This section looks among 13 crystals that contain sulfur for one whose band gap lies within 0.050 eV of 0.957 eV. Each candidate was calculated in turn with LDA in Quantum ESPRESSO 7.5. The crystal structures were relaxed beforehand with a different method, r2SCAN+rVV10.

The following table gives the known mean atomic mass for every candidate.

| candidate | structure | mean atomic mass (u) |
|---|---|---|
| GeSnS2 | Pmc2_1 | 63.86 |
| PdGeS3 | C2/m | 55.05 |
| Mo2TeS3 | P3m1 | 69.28 |
| Hf2TeS3 | P3m1 | 96.79 |
| GaS | R-3m | 50.89 |
| Pb4Sb2Te2S5 | R-3m | 114.45 |
| BS | R-3m | 21.44 |
| WS2 | P6_3/mmc | 82.65 |
| W2MoS6 | P3m1 | 72.89 |
| WSeS | Pm | 98.29 |
| PtS2 | CdI2 type | 86.40 |
| Sn4Te2Se3S3 | Pm | 88.59 |
| VPtS4 | P-3m1 | 62.38 |

Earlier results for crystals that contain sulfur show that those with a higher mean atomic mass mostly have a smaller band gap, and I used this to guide the choice. I began with W2MoS6, which gave 0.866 eV. With the result too low, a lower mean atomic mass was called for, and Mo2TeS3 (69.28 u) came next, giving 0.233 eV. The result for Mo2TeS3 moved away from the target, against the rule of thumb, so the mean atomic mass is not all that counts. As the result was below the target, the next candidate needed a lower mean atomic mass. GaS, with 50.89 u, gave 1.345 eV. A straight line through the last two results put the target at a mean atomic mass of about 57.31 u. Of the remaining candidates, PdGeS3 came nearest (55.05 u) and gave 1.006 eV. This crystal is the one that was sought, and the search ended after four runs.